Goal: find the biaxial strain in the (0001) plane at which LaLuO3 (P3m1) has a band gap of 4.575 eV, within 0.001 eV. We use r2SCAN calculations in VASP. The data set covers -2, -1, 0, +1 and +2 % and no other settings.

The first run, at 0 %, gives 4.524 eV. The result is below the target. A second run at +1 % shows the direction. It gives 4.472 eV. A straight line through the last two runs reaches the target at about -1.0 %. The nearest available setting is -1 %. It gives 4.572 eV. The last step went the right way but not far enough. The next run is at -2 %, further on. It gives 4.575 eV. This is within the tolerance. The search ends here.